### Finding the share of P replaced by Ge that gives GaP (zinc blende) the wanted maximum gap near the Fermi level

At which share of P replaced by Ge does GaP (zinc blende) have a maximum gap near the Fermi level of 1.008 eV? We accept a deviation of 0.040 eV. The calculations use PBE+D3(BJ) in VASP 6.6.1. Structure relaxation was a separate step. It used another method, PBEsol. Only the settings 0, 6.25, 12.5 and 25 % can be used for the runs.

At 0 %, the first run gives 1.587 eV.
The first setting was at the edge of the range. Its result is too high. The remaining settings all lie on one side of it. Next comes 12.5 %, which gives 1.020 eV.
That meets the target of 1.008 eV. No more runs are needed.